### Dependence of the band gap of Ge2N2O (Imm2) on biaxial strain in the (100) plane

The aim is to find the biaxial strain in the (100) plane at which the band gap of Ge2N2O (Imm2) reaches 3.260 eV, within 0.010 eV. This is determined by calculations with LDA in CP2K 2026.2. The setting can take only the values -1, 0, +1 and +2 %, and no others are available for calculation.

The first run, at 0 %, gives 3.205 eV. Since the value is too low and its dependence on the setting is not yet known, a further run is made at +2 %. It gives 3.010 eV.

The straight line through the two most recent points crosses the target at about −0.6 %. A run at −1 %, the nearest available setting, gives 3.262 eV. This result lies within the tolerance, and the search ended.